**Target mean nearest-neighbour distance for CaCl2 (Pnnm): search over thickness of a film with (001) faces**

The aim is to find the thickness of a film with (001) faces at which the mean nearest-neighbour distance of CaCl2 (Pnnm) reaches 2.647 Å, within 0.002 Å. This is determined by calculations with r2SCAN in VASP 6.6.1. Calculations are available only at the following settings: 4.1, 6.2, 8.2 and 10.3 Å.

Starting at 4.1 Å, the calculation returns 2.626 Å. The first run used the extreme setting at one end of the available range, and its value was already too low. Only settings on one side of it could therefore raise the value, and the next run used 6.2 Å, which gave 2.642 Å. Moving further in the same direction, the next run at 8.2 Å gives 2.646 Å, since the last step was not sufficient. This lies within the tolerance of the target value, and the search ends here.